**Screening crystals that contain cobalt for a target net spin moment per atom**

Which of 15 crystals that contain cobalt has a net spin moment per atom of 1.38 μB, within 0.05 μB? We calculate the net spin moment per atom for one candidate at a time with PBE in GPAW 26.7.0. The structures used here come from an earlier relaxation with PBEsol. Below is the density of states near the Fermi level for each candidate. These values come from earlier calculations.

```
candidate      structure  DOS within 0.2 eV of the Fermi level (states/eV per atom)
FeCoPt2          Heusler                                                       1.33
Co2Pd          CdI2 type                                                       0.83
Co3Ir         Cu3Au type                                                       1.53
Co2NiRu             Cmmm                                                       1.38
Ga3Co2Ir          P4/mmm                                                       0.39
FeCoNi2          Heusler                                                       1.71
VCo2N3             P-3m1                                                       0.73
LaCo5             P6/mmm                                                       1.55
FeCoNi6           P4/mmm                                                       1.25
Co2Ni4PdPt          Pmmm                                                       1.41
Al7Co              P-6m2                                                       0.43
CoIr3               Pmmm                                                       1.06
CoRh                Cmcm                                                       1.44
FeCoCuPd            Pmmm                                                       0.79
In2Co3Ag3Bi2        Pmm2                                                       0.51
```

The search relies on a rule for crystals that contain cobalt. From earlier results, those with a higher density of states near the Fermi level mostly show a larger net spin moment per atom. First we calculate CoRh. The net spin moment per atom is 1.12 μB. This falls short. The next candidate, FeCoNi2, has a higher density of states near the Fermi level of 1.71 states/eV per atom. Its result is 1.42 μB. With 1.42 μB, FeCoNi2 meets the target of 1.38 μB. The search used two runs.